## Which of the crystals of the NiAs type reaches a target density of states near the Fermi level

The target is a density of states near the Fermi level of 0.209 states/eV per atom, with a tolerance of 0.020 states/eV per atom. We compute candidates from 13 crystals of the NiAs type one after the other, using optB86b-vdW in VASP 6.6.1. The following table gives the volume per atom of the candidates, as obtained in earlier calculations.

```
candidate	volume per atom (Å³)
TiAs	17.5
TaSi	15.9
PdSi	15.7
AuSn	23.2
SiPb	25.1
SiSn	22.6
WN	10.1
SiC	8.5
NbN	10.6
ZrN	12.0
InSn	29.2
NiSn	17.2
InS	22.6
```

Earlier results for crystals of the NiAs type show that those with a larger volume per atom mostly have a higher density of states near the Fermi level. This guides the choice of the next candidate.

The first candidate is SiPb, and its density of states near the Fermi level comes out as 0.582 states/eV per atom. The result lies above the target. We move to a smaller volume per atom and choose NbN (10.6 Å³), which yields 0.198 states/eV per atom. This crystal matches the target of 0.209 states/eV per atom, and the search stops after two runs.